The task is to identify, among 17 crystals that contain hafnium, a crystal whose elastic constant C33 equals 292.12 GPa within 20.00 GPa. Calculations are performed with PET-OMat-S in UPET 0.3.1 for one candidate at a time.

The starting point is the formation energy of the candidates, taken from earlier calculations and given in the following table.

```
candidate  structure  formation energy (eV/atom)
HfNbSiC          R3m                     -0.5827
HfNb4C5         R-3m                     -0.6311
HfNbAlN3        P3m1                     -1.2752
HfTi2N3        P-3m1                     -1.7744
MgHfOs2C4       P4mm                      0.3448
HfTa2CrN4       P3m1                     -0.8272
HfNb2CN2       P-3m1                     -1.1345
HfWSiC           R3m                     -0.3034
Hf5S4           I4/m                     -1.1100
MgHfHg6        P-6m2                      0.0241
HfTi2CN2      I4/mmm                     -1.4750
ZrHf6C4N3        R3m                     -1.3800
HfTi4CN4         R3m                     -1.6109
HfNbC2        P4/mmm                     -0.7788
HfVN2          P-3m1                     -1.1509
ZrHfIn6         I4mm                     -0.1510
HfNbGe2         R-3m                     -0.3576
```

For crystals that contain hafnium, earlier results indicate that a higher formation energy mostly comes with a lower elastic constant C33, so the next candidate is picked accordingly. The search starts with HfTa2CrN4, whose elastic constant C33 is calculated to be 333.13 GPa. Since the result lies above the target, we turn to a crystal with a higher formation energy, namely HfNb4C5 at -0.6311 eV/atom. It gives 451.31 GPa. Contrary to the guiding rule, HfNb4C5 moved the result away from the target, indicating that more than the formation energy is involved. We continue with the remaining candidates. Since the result lies above the target, we turn to a crystal with a higher formation energy, namely MgHfHg6 at 0.0241 eV/atom. It gives 108.01 GPa. From the last two results on a straight line, the target lies at about -0.3273 eV/atom in formation energy. The run on HfWSiC (-0.3034 eV/atom) gives 280.58 GPa. The calculation for HfWSiC gives 280.58 GPa, which is within the tolerance, so the search is complete after four runs.